At what biaxial strain in the (0001) plane does the strain normal to the plane of VInTe3 (P3m1) come to -0.659 %, within 0.100 %? To answer this, we ran calculations with PBE+D3(BJ) in GPAW 26.7.0 at a sequence of settings. Our runs are restricted to -2, -1, +1 and +2 %, which means any answer must come from among these points.

At -1 %, the first calculation returned 0.644 %. The value obtained so far was too high, and since a crystal that is stretched in a plane usually gets thinner across it, the search moved to +2 %, which gave -1.341 %. The last two runs, joined by a straight line, point to about +1.0 %. At +1 %, the nearest setting we could use, the calculation gave -0.665 %. This lies within the tolerance, so the search ended here after three runs.